## Search over biaxial strain in the (100) plane for a prescribed volume per atom of Sc3AlN4 (Pmmm)

This search determines the biaxial strain in the (100) plane that brings the volume per atom of Sc3AlN4 (Pmmm) to 11.012 Å³, within 0.020 Å³. Calculations use r2SCAN and are performed in VASP. Runs are available only at the following settings: -0.75, 0, +0.75 and +1.5 %.

First run: setting 0 %, result 10.740 Å³. As stretching a crystal usually gives it more volume, a value that is too low indicates on which side to continue. The next run uses +0.75 % and yields 10.868 Å³.

A straight line through the last two runs reaches the target at about +1.59 %. The nearest available setting is +1.5 %, which gives 10.999 Å³. This meets the target within the tolerance, which concludes the search.